Using LDA in GPAW 26.7.0, we calculate the formation energy of 12 crystals that contain gallium in sequence until one reaches −0.388 eV/atom within 0.020 eV/atom. The table lists the volume per atom for every candidate, taken from previous calculations.

```json
[
  {"candidate": "Hf2Ga", "structure": "I4/mcm", "volume per atom (Å³)": 18.66},
  {"candidate": "YTiGa", "structure": "P4/nmm", "volume per atom (Å³)": 20.23},
  {"candidate": "Nb2GaC", "structure": "P6_3/mmc", "volume per atom (Å³)": 13.81},
  {"candidate": "Ga2SbAs3", "structure": "P3m1", "volume per atom (Å³)": 25.38},
  {"candidate": "GaIn2SbAs2", "structure": "P3m1", "volume per atom (Å³)": 27.46},
  {"candidate": "Ga2In2SbAs2P", "structure": "Pmm2", "volume per atom (Å³)": 25.36},
  {"candidate": "Nb6GaGe", "structure": "Pm-3", "volume per atom (Å³)": 16.28},
  {"candidate": "GaP", "structure": "zinc blende", "volume per atom (Å³)": 20.07},
  {"candidate": "GaInBi2", "structure": "P-4m2", "volume per atom (Å³)": 33.35},
  {"candidate": "Ga2In2Se3S", "structure": "P3m1", "volume per atom (Å³)": 24.94},
  {"candidate": "Al3Ga5Te8", "structure": "P3m1", "volume per atom (Å³)": 28.99},
  {"candidate": "Y5GaN6", "structure": "P-6m2", "volume per atom (Å³)": 15.50}
]
```

Guided by earlier results for crystals that contain gallium, in which the formation energy is mostly higher where the volume per atom is larger, the search proceeds accordingly. First, GaInBi2 is calculated, yielding 0.030 eV/atom. To lower the result, the search moves to a smaller volume per atom with GaIn2SbAs2 (27.46 Å³), which gives −0.146 eV/atom. The last two results, joined by a straight line, point to a volume per atom of roughly 19.36 Å³. Hf2Ga, with 18.66 Å³, is nearest among those left and returns −0.426 eV/atom. A linear estimate from the last two results places the target near a volume per atom of 19.85 Å³. The closest remaining candidate, GaP at 20.07 Å³, yields −0.389 eV/atom. After four runs, this crystal is identified as the one sought.